### Tuning the lattice parameter c of GaInN2 (P3m1) by changing the pressure

Our goal was a lattice parameter c of 5.460 Å, within 0.004 Å, for GaInN2 (P3m1). The question was which pressure gave this, and we found out by calculation with PET-MAD-S 1.6 in UPET 0.3.1. We restricted ourselves to 0, 2, 4, 6 and 8 GPa, because no calculations could be carried out at any other setting.

Our first run was at 6 GPa. It gave 5.442 Å.

We were too low at this stage. Since pressure usually shortens the lattice parameters, we moved to 2 GPa, on the side that should correct this. That run gave 5.477 Å.

A straight line through the last two runs reached the target at about 3.9 GPa. The nearest setting available was 4 GPa, which gave 5.459 Å.

This met the target of 5.460 Å within the tolerance, so we stopped.